Crystals that contain lithium selected by their band gap

One by one, 10 crystals that contain lithium are calculated with vdW-DF-C09 in SIESTA, with the goal of finding a band gap of 3.4 eV within 0.1 eV. As a starting point, the following table gives the volume per atom of each candidate, taken from earlier calculations.

```json
[
  {"candidate": "Li2Se (antifluorite)", "volume per atom (Å³)": 18.04},
  {"candidate": "KLi2AuO2 (I4mm)", "volume per atom (Å³)": 14.40},
  {"candidate": "LiZnP (half-Heusler)", "volume per atom (Å³)": 15.56},
  {"candidate": "LiLa (CsCl type)", "volume per atom (Å³)": 27.65},
  {"candidate": "LiMo3Te6 (P-3m1)", "volume per atom (Å³)": 23.63},
  {"candidate": "Li3Ga2 (R-3m)", "volume per atom (Å³)": 15.04},
  {"candidate": "LiH2N (P-42_1m)", "volume per atom (Å³)": 7.08},
  {"candidate": "Li2TaNbO6 (R3)", "volume per atom (Å³)": 10.58},
  {"candidate": "Sr3Li4PbN4 (I-42m)", "volume per atom (Å³)": 17.77},
  {"candidate": "KLiTe (P4/nmm)", "volume per atom (Å³)": 29.23}
]
```

Among crystals that contain lithium, a larger volume per atom has mostly gone together with a smaller band gap in earlier results, and the search makes use of this.

Starting with LiZnP, we obtain a band gap of 1.3 eV. Being below the target, this result leads us to LiH2N, which has a smaller volume per atom of 7.08 Å³. The calculation returns 3.8 eV. A linear estimate from the last two results suggests a volume per atom near 8.44 Å³. The closest remaining candidate is Li2TaNbO6, with 10.58 Å³, which yields 3.4 eV. Since this result falls within the tolerance, this is the crystal that was sought, found after three runs.